Which of the crystals of space group P4/mmm that contain oxygen has the wanted bulk modulus

This entry records a search among 11 crystals of space group P4/mmm that contain oxygen for a bulk modulus of 106.82 GPa, within 6.00 GPa. I run MACE-MPA-0+D3(BJ) in MACE for one candidate at a time.

Below is the mean nearest-neighbour distance of each candidate, taken from earlier calculations.

```
candidate   mean nearest-neighbour distance (Å)
La2ZnSiO6                                 1.995
NaLaTi2O6                                 2.087
BaSrSO                                    2.864
Ba2ScTaO6                                 2.195
BaSr2Hf3O9                                2.232
Yb2SO                                     2.572
Ba2YBiO6                                  2.309
BaSrSeO                                   2.946
BaSrTeO                                   3.083
BaSrHfTiO6                                2.163
LaScAl2O6                                 1.985
```

Among crystals of space group P4/mmm that contain oxygen, a larger mean nearest-neighbour distance has mostly gone with a lower bulk modulus in earlier results, so I let that guide which candidate to try.

The first run, on BaSr2Hf3O9, gives 167.79 GPa. The result is too high. Next is Yb2SO, whose mean nearest-neighbour distance is larger at 2.572 Å, and it gives 107.71 GPa. This crystal meets the target within the tolerance, and I stopped after two runs.